Which of 11 crystals of two elements has a density of 14.84 g/cm³, within 0.40 g/cm³? Calculations with SevenNet-0 in SevenNet are run for one candidate at a time. The table below lists the candidates together with their mean atomic mass, which is already known.

| candidate | mean atomic mass (u) |
|---|---|
| SnAs (rock salt) | 96.8 |
| CoTe (NiAs type) | 93.3 |
| GaIr (CsCl type) | 131.0 |
| Al2Cu (I4/mcm) | 39.2 |
| RhRu9 (P-6m2) | 101.3 |
| TaN (I4_1md) | 97.5 |
| NbGe2 (I4/mmm) | 79.4 |
| NbAl12 (Im-3) | 32.1 |
| ScAg (CsCl type) | 76.4 |
| Si3Sn (R-3m) | 50.7 |
| CoRh (WC type) | 80.9 |

Earlier work on crystals of two elements links the mean atomic mass to the density. Where the mean atomic mass is higher, the density is mostly higher as well. This guides the selection.

First, SnAs is examined. Its density is 6.50 g/cm³. Since the result is too low, a candidate with a higher mean atomic mass is chosen. GaIr has a mean atomic mass of 131.0 u and gives 15.11 g/cm³. This crystal is therefore the one sought, and the search ends.